In this exercise, we look for the biaxial strain in the (100) plane at which Al4Te2SeS (Pm) has a minimum direct gap of 1.575 eV, to within 0.007 eV. The calculations use PBE in PySCF. The available runs cover -0.5, 0, +0.5 and +1 %, and no other settings.

The calculation at 0 % comes out at 1.556 eV. The result is too low, but a single run cannot tell us which way to move. A second run at −0.5 % gives 1.590 eV. The target of 1.575 eV sits between the results for −0.5 % and 0 %, but no setting lies between these two, and neither result is within the tolerance. The closest is −0.5 %, with 1.590 eV. A straight line through both results hits the target at about −0.28 %.